Here is the question. Which of these 8 crystals that contain tantalum has a maximum zone-centre phonon frequency without LO shift of 454.83 cm⁻¹, within 10.00 cm⁻¹? We calculate the maximum zone-centre phonon frequency without LO shift one candidate at a time, with rev-vdW-DF2 in VASP 6.6.1. From earlier calculations, we already know the volume per atom of each candidate. Here they are.

| candidate | structure | volume per atom (Å³) |
|---|---|---|
| TaCrS4 | P-6m2 | 17.7 |
| TaO2 | CdI2 type | 12.6 |
| TaB | rock salt | 12.1 |
| TaN | NiAs type | 10.6 |
| TaNbSi4 | P4/mmm | 14.7 |
| Ta3AlC | Pm-3m | 15.6 |
| TaSe2 | CdI2 type | 21.8 |
| TaSi | rock salt | 16.9 |

Among crystals that contain tantalum, earlier results link the two properties. A larger volume per atom mostly comes with a lower maximum zone-centre phonon frequency without LO shift. That guides the next choice.

The search begins with Ta3AlC. Its maximum zone-centre phonon frequency without LO shift is 699.47 cm⁻¹. Above target. We go to TaSe2, with its larger volume per atom of 21.8 Å³, and get 261.93 cm⁻¹. We fell short. So we pick TaCrS4, which has a smaller volume per atom of 17.7 Å³. The result is 461.52 cm⁻¹. This meets 454.83 cm⁻¹ within the tolerance. So the search has found its crystal.